At what thickness of a film with (010) faces does the ionisation energy of Zn2Cd2TeSe3 (Cm) equal 5.563 eV to within 0.020 eV? This is determined by PBEsol calculations in Quantum ESPRESSO. Calculations are available only at the following settings: 4.2, 6.3, 8.4 and 10.5 Å.

The first run, at 4.2 Å, gives 5.828 eV. An extreme setting was used first and gave a value above the target. The search is thus confined to the settings on the opposite side, of which 6.3 Å is taken next. It yields 5.617 eV. The change was in the correct direction but too small. Continuing to 10.5 Å gives 5.476 eV. Since the target is bracketed by the runs at 6.3 Å and 10.5 Å, an intermediate setting, 8.4 Å, is tried next. It gives 5.552 eV. With this result the target of 5.563 eV is reached within the tolerance, and the search stops.